The task is to find, among 15 crystals of space group R3c, one with a formation energy of -0.94 eV/atom, within 0.08 eV/atom. Candidates are calculated one by one with PBE in Quantum ESPRESSO.

The volume per atom of every candidate has been calculated before. These values appear in the table.

```
candidate  volume per atom (Å³)
CsPbF3                    23.21
CrGaO3                    10.02
MgSiO3                     8.65
TiRuO3                    10.39
TiIrO3                    10.95
LiNbS3                    19.64
AlInS3                    19.93
ScBiO3                    14.08
TiCrSe3                   20.23
AlBiO3                    11.46
TiInO3                    11.81
RuBiO3                    12.34
Ag3SbSe3                  25.95
LuAlO3                    10.22
ScCrO3                    10.75
```

We rely on a trend seen in crystals of space group R3c. There, the formation energy is mostly higher when the volume per atom is larger. The trend applies only to crystals of space group R3c.

Ag3SbSe3 is calculated first and gives -0.13 eV/atom.

Too high. Next comes TiCrSe3, whose volume per atom is smaller at 20.23 Å³. Its result is -0.78 eV/atom.

The last two results, joined by a straight line, suggest a volume per atom of about 18.82 Å³. Next is LiNbS3, whose volume per atom of 19.64 Å³ comes nearest. It gives -0.94 eV/atom.

Its result meets the target of -0.94 eV/atom. This crystal is the answer.